In this exercise we ask at which biaxial strain in the (0001) plane the band gap of SiO2 (P3_221) reaches 5.691 eV, within 0.005 eV. We answer it with PBE calculations in SIESTA 5.4.2. Only the settings -1, -0.5, 0, +0.5 and +1 % are open to us, so we work with these.

As a starting point we take +0.5 %, which gives 5.655 eV. The value is below the target, but a single run does not show the direction. A second run at −0.5 % gives 5.705 eV. From the last two results, a straight line suggests about −0.22 %. So we try 0 %, the nearest available setting. The result is 5.680 eV. Neither −0.5 % nor 0 % gives a result within the tolerance, although the target of 5.691 eV lies between them and they are neighbouring settings. The nearer one is 0 %, at 5.680 eV. If we join the two results with a straight line, the target is reached at about −0.22 %.